Among 9 crystals that contain boron, the crystal with a minimum direct gap of 1.385 eV, within 0.100 eV, was searched for by calculating candidates individually with LDA in GPAW. Values of mean nearest-neighbour distance for each candidate, taken from earlier calculations, are listed below.

| candidate | structure | mean nearest-neighbour distance (Å) |
|---|---|---|
| BAs | P-6m2 | 1.93 |
| CuBO2 | I-42d | 1.63 |
| CuBSe2 | I-42d | 2.13 |
| LuBO3 | R-3c | 1.54 |
| BN | P-6m2 | 1.44 |
| CuBTe2 | I-42d | 2.32 |
| BP | wurtzite | 1.94 |
| CuBS2 | I-42d | 2.00 |
| GaBN2 | P-4m2 | 1.70 |

Earlier data for crystals that contain boron suggest that the mean nearest-neighbour distance and the minimum direct gap vary in opposite directions: where the mean nearest-neighbour distance is larger, the minimum direct gap is mostly smaller. The choice of candidates followed this pattern.

For the first candidate, GaBN2, the calculation gave 3.452 eV. The result lies above the target. The next candidate, CuBSe2, has a larger mean nearest-neighbour distance (2.13 Å) and gave 1.341 eV. As the value lies within the tolerance, this is the crystal sought, found after two runs.